# Si6GeSn (Amm2): finding the strain along [010] under uniaxial stress that gives a chosen transverse strain

For Si6GeSn (Amm2), the transverse strain depends on the strain along [010] under uniaxial stress. Runs with PET-MAD-S 1.6 in UPET are used to find where it equals 0.205 %, within 0.040 %. Runs are possible at -1.6, -0.8, +0.8 and +1.6 % and at no other setting.

We begin at +1.6 %. The result is -0.385 %. The current value is too low. Since a crystal that is stretched in one direction usually shrinks across it, the setting should move accordingly. The next run uses -0.8 %. Its value is 0.210 %. This meets the target of 0.205 % within the tolerance. The search stops after two runs.